### Finding the share of Sb replaced by As that gives Al3InSb4 (P-43m) a chosen maximum zone-centre vibration frequency

The aim is to find the share of Sb replaced by As at which Al3InSb4 (P-43m) has a maximum zone-centre vibration frequency of 285.77 cm⁻¹, within 2.00 cm⁻¹. The runs were made with MACE-MPA-0 in MACE 0.3.16. Calculations can be run only at the settings 0, 25, 50, 75 and 100 %, so the answer has to be taken from among these values.

The search starts at 50 %, with a result of 304.89 cm⁻¹. This lies above the target. To see which way the value moves, a second run is made at 100 %, which gives 327.28 cm⁻¹. The last two results, joined by a straight line, reach the target at about 7 %. A run at 0 %, the nearest setting, gives 284.96 cm⁻¹. The target, 285.77 cm⁻¹, is reached within the tolerance, so the search ends.